The aim here is to find the shear strain between [110] and [001] at which BP (zinc blende) attains a band gap of 1.07 eV, to within 0.01 eV. The band gap is computed with PBE+D4 in VASP. No settings other than 0, +1.12, +2.25 and +3.38 % were considered in the runs.

We begin at 0 %, where the calculation yields 1.20 eV. A value that is too high at the very end of the range leaves only one direction open. The search accordingly moves to +1.12 %, where the result is 1.14 eV. A straight line through the last two runs reaches the target at about +2.4 %. The nearest available setting is +2.25 %, which gives 1.07 eV. This meets the target of 1.07 eV within the tolerance, which concludes the search after three runs.